The aim is to find the pressure at which Rh (fcc) has a lattice parameter a of 3.7331 Å, to within 0.0020 Å. Each run uses PBEsol in the unnamed plane-wave code. Calculations are available only at 0, 4, 8 and 12 GPa.

The search begins at 8 GPa, which gives 3.7482 Å. So far the result is too high. It is known that pressure usually shortens the lattice parameters. The search therefore moves to 12 GPa, which gives 3.7337 Å. With the target at 3.7331 Å, the result falls within the tolerance. The search therefore stops.